We want the volume per atom at which GaN (zinc blende) has a pressure of 0.1 GPa, give or take 1.0 GPa. I used PBE+D3(BJ) in VASP 6.6.1 to find it. Any run would have to use one of 10.757, 11.528, 11.902 and 12.131 Å³.

I started at 12.131 Å³. That gives -8.1 GPa. The current value is too low. The relevant fact here is that a smaller volume means a higher pressure. Following it, the next setting is 11.528 Å³. That run gives 0.0 GPa. This one is within the tolerance. The search is finished.